The maximum zone-centre phonon frequency without LO shift of crystals that contain aluminium and the closest match to a target

Which of 11 crystals that contain aluminium has a maximum zone-centre phonon frequency without LO shift of 646.1 cm⁻¹, within 20.0 cm⁻¹? The maximum zone-centre phonon frequency without LO shift is calculated with MACE-MPA-0 in MACE, one candidate at a time. The table gives the mean nearest-neighbour distance of the candidates, known from earlier calculations.

| candidate | structure | mean nearest-neighbour distance (Å) |
|---|---|---|
| Al2In4Sb2PN3 | Pm | 2.27 |
| TaAlC2 | P4/mmm | 2.20 |
| Al6P2C3 | R-3m | 2.09 |
| Zr8Al2C3N3 | P-3m1 | 2.38 |
| Al2CoNi | P4mm | 2.42 |
| Sc2AlN3 | Cm | 2.02 |
| TiAl2Rh | P4/mmm | 2.74 |
| Al3Ni2Cu3 | P-6m2 | 2.40 |
| Al8CoCu3 | C2 | 2.48 |
| NaAlTeS | Pmm2 | 2.51 |
| Y2ScAlO6 | P-6m2 | 2.03 |

Among crystals that contain aluminium, a larger mean nearest-neighbour distance has mostly gone with a lower maximum zone-centre phonon frequency without LO shift in earlier results, and the search uses this as a guide.

For the first candidate, Zr8Al2C3N3, the maximum zone-centre phonon frequency without LO shift comes out as 553.1 cm⁻¹. Since the value lies below the target, Al2In4Sb2PN3 is chosen next for its smaller mean nearest-neighbour distance of 2.27 Å. It yields 615.4 cm⁻¹. The last two results, joined by a straight line, call for a mean nearest-neighbour distance near 2.22 Å. Among those left, TaAlC2 (2.20 Å) is closest. It gives 462.3 cm⁻¹. This goes against the rule of thumb: the value for TaAlC2 lies further from the target. Other factors besides the mean nearest-neighbour distance play a part. Since the value lies below the target, Sc2AlN3 is chosen next for its smaller mean nearest-neighbour distance of 2.02 Å. It yields 643.8 cm⁻¹. This is the crystal that was looked for, and the search stops here.